Among 12 crystals that contain magnesium, I searched for one whose band gap equals 2.1 eV to within 0.2 eV, using PBEsol calculations in CP2K, one candidate at a time. Each candidate's mean nearest-neighbour distance was already available from earlier calculations. I list them here.

```
candidate                  mean nearest-neighbour distance (Å)
Mg2GeSnP4 (I-4)                                          2.431
MgZn2S3 (P3m1)                                           2.341
MgIn4P4O (P-43m)                                         2.362
CsMgF3 (cubic perovskite)                                2.282
MgHfO3 (R-3)                                             2.027
Mg5ZnO6 (P-3m1)                                          2.113
MgNi4O8 (R-3m)                                           1.906
LiMg2Sc3In2 (P-4m2)                                      2.996
CaMg2 (P6_3/mmc)                                         3.227
Mg3P2 (P-3m1)                                            2.602
Mg2ZnPd (P4/mmm)                                         2.775
Mg7ZnSe8 (Cmmm)                                          2.715
```

I picked the next candidate using a trend seen in earlier results for crystals that contain magnesium, where those with a larger mean nearest-neighbour distance mostly have a smaller band gap.

For the first candidate, CaMg2, the calculation gives 0.0 eV. The value is below the target. Moving to a smaller mean nearest-neighbour distance, I calculated Mg2ZnPd, whose mean nearest-neighbour distance is 2.775 Å, and found 0.0 eV. Because this is too low, I picked Mg2GeSnP4 next, with a smaller mean nearest-neighbour distance (2.431 Å). The calculation yields 1.3 eV. Drawing a straight line through the two most recent results gives a mean nearest-neighbour distance of roughly 2.219 Å. I therefore calculated CsMgF3 (2.282 Å), the nearest candidate left, and obtained 6.6 eV. The last two results, joined by a straight line, point to a mean nearest-neighbour distance of about 2.409 Å. Among those left, MgIn4P4O is closest, at 2.362 Å. It yields 0.0 eV. A straight line through the last two results puts the target at a mean nearest-neighbour distance of about 2.337 Å. Of the remaining candidates, MgZn2S3 comes nearest (2.341 Å), and it gives 2.2 eV. The search therefore ends here, with this crystal as the one sought.